At which biaxial strain in the (100) plane does the volume per atom of ReSnTe2S2 (Imm2) reach 28.47 Å³, within 0.03 Å³? We answer this with r2SCAN calculations in VASP 6.6.1. We can only run the calculation at -0.5, 0, +0.5 and +1 %. No other settings are available.

We start at 0 %. The result is 27.98 Å³. From physics we know that stretching a crystal usually gives it more volume. The current value is too low, so we move to +0.5 %. The result is 28.22 Å³. Fit a straight line to the last two points. It predicts the target at about +1.02 %. So we try +1 %, which gives 28.45 Å³. That is within the tolerance, so the search stops here.